The question is which of 11 crystals of space group P2/m that contain oxygen has a Debye temperature of 474.3 K, within 30.0 K. The Debye temperature is calculated for one candidate at a time with MACE-MPA-0+D3(BJ) in MACE. The table below gives the known mean atomic mass of every candidate.

```
candidate     mean atomic mass (u)
BaSrBi4O12                      70
Si3GeO8                         24
Mg4TiSnO8                       28
ZrSi3O8                         25
ScInCu2O4                       44
LiCu7O4                         43
BaSrAs4O12                      40
SrCaLi8B4O12                    16
GaInCu2O4                       47
HfSi2GeO8                       36
TiSi3O8                         22
```

Among crystals of space group P2/m that contain oxygen, earlier results indicate that a higher mean atomic mass mostly goes with a lower Debye temperature. The search uses this as a guide. The first calculation concerns Mg4TiSnO8. Its Debye temperature comes out at 684.6 K. Since the value exceeds the target, the next candidate should have a higher mean atomic mass. The calculation for BaSrAs4O12, whose mean atomic mass is 40 u, gives 465.3 K. With this result inside the tolerance, the search identifies this crystal as the one sought.